The task is to find, among 10 films with (110) faces, a crystal whose ionisation energy is 5.7 eV within 0.1 eV. I run HSE06@PBE in GPAW for one candidate after another. The crystal structures come from an earlier relaxation with PBE. Earlier calculations give the band gap for each candidate, as listed here.

```
candidate,crystal structure,film,band gap (eV)
MgSe(110),rock salt,3.9 Å,2.607
ZrHfO4(110),I4_1/a,3.6 Å,5.574
AgInTe2(110),I-42d,7.0 Å,1.707
ZnSiP2(110),I-42d,17.2 Å,1.624
BaSe(110),rock salt,4.7 Å,3.236
MgTe(110),zinc blende,11.5 Å,3.206
TaAlO4(110),I4_1md,4.6 Å,5.672
MgO(110),rock salt,7.5 Å,3.461
SiO2(110),rutile,12.0 Å,5.886
ZnBeO2(110),I-42d,6.1 Å,4.354
```

I choose the candidates using a trend from earlier results: among films with (110) faces, the ionisation energy is mostly higher where the band gap is larger.

1. Starting with ZrHfO4(110), I find 7.4 eV.
2. I need a lower value, so I go to a crystal with a smaller band gap. For MgO(110), with 3.461 eV, I get 6.0 eV.
3. I draw a straight line through the last two points and read off a band gap of about 3.008 eV. Among those left, MgTe(110) (3.206 eV) is nearest, and I get 6.3 eV.
4. Against the rule of thumb, MgTe(110) takes me further from the target. The band gap alone does not decide the result, and I go on. Since the value is too high, I move to AgInTe2(110), whose band gap is smaller at 1.707 eV. The result is 5.7 eV.

So this crystal is the one I wanted, and I stop here.